Which of 11 crystals of three elements reaches a density of 3.285 g/cm³, within 0.300 g/cm³? Candidates are calculated one after another with MACE-MPA-0 in MACE. Mean atomic mass is already known for each candidate:

```
candidate,mean atomic mass (u)
LiCuH2 (I-42d),18.1
TaVN2 (Imm2),65.0
Al5InSb6 (P31m),81.7
Mn2ZnSe4 (spinel),70.2
Ta4Cr2N3 (C2/m),96.6
Co4WMo3 (P-6m2),88.4
HfCrC2 (R-3m),63.6
CdP2O6 (C2/c),30.0
CoNiB2 (Pmn2_1),34.8
ZrTi3O8 (C222),30.2
CoAgAs4 (R-3m),77.7
```

In earlier results for crystals of three elements, the mean atomic mass and the density mostly rise together. A candidate with a higher mean atomic mass is therefore expected to have a higher density. Starting with CdP2O6, the calculated density is 3.677 g/cm³. The value is too high. LiCuH2, whose mean atomic mass is lower at 18.1 u, gives 3.450 g/cm³. This is close enough to 3.285 g/cm³. The crystal sought has been found after two runs.